This search seeks the share of As replaced by Sb for which Ga2AsP (Pm) has a formation energy of −0.3459 eV/atom, with a tolerance of 0.0080 eV/atom. Each run is an r2SCAN calculation performed in the unnamed code. Within this study, a crystal can be evaluated at 0, 33.3, 66.7 and 100 % only.

Starting at 66.7 %, one obtains −0.3600 eV/atom.

The result lies below the target. To establish which way to proceed, the calculation is repeated at 0 %, with the result −0.4865 eV/atom.

This step went in the wrong direction, so the search turns to 100 %, on the opposite side. The result is −0.3201 eV/atom.

The search ends without a setting that satisfies the tolerance. Between the neighbouring settings 66.7 % and 100 % the result passes the target of −0.3459 eV/atom, but neither is close enough. The best available is 66.7 %, at −0.3600 eV/atom. Linear interpolation places the target at about 78 %.